Dependence of the band gap of GaInSeS (single layer) on biaxial strain in its plane

The biaxial strain in its plane at which GaInSeS (single layer) attains a band gap of 2.183 eV, within 0.020 eV, is sought through calculations with r2SCAN in VASP 6.6.1. Values exist only at -1, -0.5, 0, +0.5 and +1 %, with no intermediate settings.

Run one, at -1 %, gives 2.277 eV. The next run uses -0.5 % and gives 2.189 eV. It lies on the only remaining side, because the first run, at an extreme setting, was too high. The target of 2.183 eV is thus met within the tolerance.